I looked for a crystal among 12 crystals that contain phosphorus with a volume per atom of 24.6 Å³, within 0.4 Å³, calculating the volume per atom for one candidate at a time with PBE in VASP.

The following table lists the mean atomic mass of each candidate, which was known before the search.

```json
[
  {"candidate": "Si2GeP3 (R-3m)", "mean atomic mass (u)": 37.0},
  {"candidate": "B3Sb2P (P4/mmm)", "mean atomic mass (u)": 51.2},
  {"candidate": "TmP2 (cubic Laves)", "mean atomic mass (u)": 77.0},
  {"candidate": "GaP2 (P-3m1)", "mean atomic mass (u)": 43.9},
  {"candidate": "SiP2 (Pa-3)", "mean atomic mass (u)": 30.0},
  {"candidate": "AlP7 (P-43m)", "mean atomic mass (u)": 30.5},
  {"candidate": "Al3BP2 (R-3m)", "mean atomic mass (u)": 25.6},
  {"candidate": "ZnPtP2Te3 (R-3m)", "mean atomic mass (u)": 100.7},
  {"candidate": "Cs2BaP2 (P-3m1)", "mean atomic mass (u)": 93.0},
  {"candidate": "Sc4BP3 (P-3m1)", "mean atomic mass (u)": 35.4},
  {"candidate": "Ge4P3 (Pm-3m)", "mean atomic mass (u)": 54.8},
  {"candidate": "Al5P2 (C2)", "mean atomic mass (u)": 28.1}
]
```

I picked the next candidate using a trend seen in earlier results for crystals that contain phosphorus, where those with a higher mean atomic mass mostly also have a larger volume per atom.

The first candidate is TmP2, whose volume per atom comes out as 17.8 Å³.

To raise the result, I turned to ZnPtP2Te3, which has a higher mean atomic mass of 100.7 u. Its result is 24.8 Å³.

The search therefore ends here, with this crystal as the one sought.